Among 9 crystals of two elements, we look for an electronic permittivity of 4.4, within 0.1. Calculations with PBEsol+D3(BJ) in Quantum ESPRESSO 7.5 test the candidates one after another. The geometry was not relaxed here. That step used PBEsol beforehand.

Each candidate has a known band gap. These values come from earlier calculations and are listed below.

| candidate | structure | band gap (eV) |
|---|---|---|
| Si3N4 | P6_3/m | 4.2 |
| SiO2 | I4_1/amd | 6.1 |
| GaN | wurtzite | 1.9 |
| SiO2 | rutile | 5.4 |
| SiO2 | fluorite | 1.9 |
| SiO2 | P3_221 | 5.7 |
| SiO2 | P3_121 | 5.7 |
| ZnS | zinc blende | 2.1 |
| AlP | zinc blende | 1.5 |

Among crystals of two elements, a larger band gap mostly goes with a lower electronic permittivity. Earlier results show this. We use it to pick the next candidate. The search begins with SiO2 (P3_221). It gives 2.5. Below target, so the search turns to a smaller band gap. Si3N4 has 4.2 eV and gives 4.3. With 4.3, Si3N4 meets the target. In total, two runs were made.